# Reaching a chosen density in BaHfSi3O9 (P-6c2) by adjusting biaxial strain in the (0001) plane

For BaHfSi3O9 (P-6c2), we search for the biaxial strain in the (0001) plane that yields a density of 4.618 g/cm³, allowing a deviation of 0.006 g/cm³. Each trial is a calculation with PBEsol in VASP. The settings available for the runs are limited to -0.8, 0, +0.8 and +1.6 %.

We begin at 0 %, where the calculation yields 4.573 g/cm³. The result up to this point is too low. It is known that stretching a crystal usually lowers its density, so the setting has to be shifted accordingly, and with −0.8 % the calculation gives 4.616 g/cm³. The result is close enough to the target value of 4.618 g/cm³ to fall within the tolerance, and the search is complete after two runs.